## Mean nearest-neighbour distance of Ta3Ga2 (P4/mbm) as a function of biaxial strain in the (110) plane

The task for Ta3Ga2 (P4/mbm) is to find the biaxial strain in the (110) plane that brings its mean nearest-neighbour distance to 2.582 Å, within 0.002 Å, using PBE calculations in VASP. We can run at -2, -1, 0, +1 and +2 %, with nothing in between.

First run at 0 %: 2.577 Å. Current result is too low, and stretching a crystal usually moves its atoms apart. That points to +2 %, which comes out at 2.589 Å. Fitting a straight line to the last pair of runs points to about +0.8 %. At +1 %, the nearest setting on offer, the result is 2.583 Å. This meets the tolerance. Search finished.

Runs so far, in chronological order:

| strain (%) | mean nearest-neighbour distance (Å) |
|---|---|
| 0 | 2.577 |
| 2 | 2.589 |
| 1 | 2.583 |